Searching crystals that contain silicon for one with a wanted estimated Vickers hardness

I looked for a crystal with an estimated Vickers hardness of 6.8 GPa, within 0.1 GPa, among 11 crystals that contain silicon, working through them one at a time with PET-OMAD-S in UPET.

For each candidate, the formation energy is known from earlier calculations. Here they are:

```
candidate     structure  formation energy (eV/atom)
Si3Ge4Sn2C         Imm2                      0.2564
Si2GeSn            Fmm2                      0.1696
Si4Ge4SnC            Cm                      0.1668
SiC         zinc blende                     -0.2738
Si3Ge2Sn           Imm2                      0.0689
Si5GeSn2           Cmm2                      0.0995
Si2Ge3Sn3          Pmm2                      0.0930
Si4Ge4SnC           R3m                      0.2742
Si11Ge             Pmm2                      0.0020
Si14GeSn          P-42m                      0.0363
Si8GeSn3             C2                      0.1065
```

For crystals that contain silicon, earlier results show the formation energy and estimated Vickers hardness mostly move in opposite directions: where the formation energy is higher, the estimated Vickers hardness is mostly lower. That guided the choice. My first choice was Si8GeSn3, and its estimated Vickers hardness turned out to be 5.4 GPa. Being too low, the result pointed to a crystal with a lower formation energy. That was Si3Ge2Sn, at 0.0689 eV/atom, with a result of 5.5 GPa. To bring the value up, the next candidate needed a lower formation energy, so I took Si11Ge (0.0020 eV/atom), which gave 7.5 GPa. The last two results, joined by a straight line, point to a formation energy of about 0.0254 eV/atom. Among the remaining crystals Si14GeSn is closest, with 0.0363 eV/atom, and it gave 6.8 GPa. That matches 6.8 GPa, so this crystal is the one the search was after.